Looking among crystals that contain germanium for a set band gap

Aim: among 10 crystals that contain germanium, find one with a band gap of 3.34 eV, within 0.10 eV. Candidates are calculated one by one with HSE06 in VASP 6.6.1. Geometries come from an earlier relaxation with PBEsol. The table lists the mean atomic mass of each candidate, which is already known.

```json
[
  {"candidate": "Ge3Sn3N8", "structure": "P-6", "mean atomic mass (u)": 49.0},
  {"candidate": "MgZnGe2O6", "structure": "Cm", "mean atomic mass (u)": 33.1},
  {"candidate": "La2GePbO6", "structure": "P4/mmm", "mean atomic mass (u)": 65.4},
  {"candidate": "Mg2Ag4SiGeTe8", "structure": "C2", "mean atomic mass (u)": 100.1},
  {"candidate": "Mg4GeSn", "structure": "P4/mmm", "mean atomic mass (u)": 48.1},
  {"candidate": "Cu4Hg2GeSnSe8", "structure": "Amm2", "mean atomic mass (u)": 92.4},
  {"candidate": "Zn2GeO4", "structure": "spinel", "mean atomic mass (u)": 38.2},
  {"candidate": "Si5Ge6Pb", "structure": "C2", "mean atomic mass (u)": 65.3},
  {"candidate": "GeSn4C3", "structure": "P-43m", "mean atomic mass (u)": 72.9},
  {"candidate": "Sc2GeS4", "structure": "I-4m2", "mean atomic mass (u)": 41.5}
]
```

Among crystals that contain germanium, a higher mean atomic mass has mostly gone with a smaller band gap in earlier results. The search uses this as a guide, within crystals that contain germanium.

Mg4GeSn is calculated first and gives 0.28 eV. The result falls short. Choosing a lower mean atomic mass leads to MgZnGe2O6 (33.1 u), which gives 3.56 eV. A straight line through the two latest results meets the target at a mean atomic mass of about 34.1 u. Zn2GeO4 (38.2 u) is the nearest still untried, and it gives 3.37 eV. The crystal matches the target of 3.34 eV, so no further crystals need checking.